Finding the biaxial strain in the (0001) plane that gives BP (P-6m2) the minimum direct gap we want

At which biaxial strain in the (0001) plane does BP (P-6m2) reach a minimum direct gap of 0.739 eV, within 0.006 eV? We answer that by running rev-vdW-DF2 calculations in VASP. We can only run it at -2, -1, 0, +1 and +2 %, so those are the settings to pick from.

The first run, at 0 %, gives 0.802 eV. That's too high, and from one run we can't tell which way to go, so we try +1 %. It gives 0.829 eV. From a straight line through the last two runs, the target should be around -2.3 %. We run at -2 %, the nearest available setting, and get 0.741 eV. This result meets the target within the tolerance, and with three runs made, we're finished.

The table below lists every run described so far, in the order it was made.

| strain (%) | minimum direct gap (eV) |
|---|---|
| 0 | 0.802 |
| 1 | 0.829 |
| -2 | 0.741 |